The volume per atom of NiMo (P4/mmm) as a function of biaxial strain in the (001) plane

The question is at which biaxial strain in the (001) plane the volume per atom of NiMo (P4/mmm) reaches 12.51 Å³, within 0.01 Å³. Calculations with LDA in CP2K 2026.2 answer it. Calculations are available only at -0.8, 0, +0.8 and +1.6 %, so the answer must be chosen from these settings.

The search begins at 0 % with a value of 12.44 Å³. The value so far is too low. Since stretching a crystal usually gives it more volume, the next run uses +0.8 %, which gives 12.51 Å³. This meets the target of 12.51 Å³ within the tolerance, and no further runs are needed.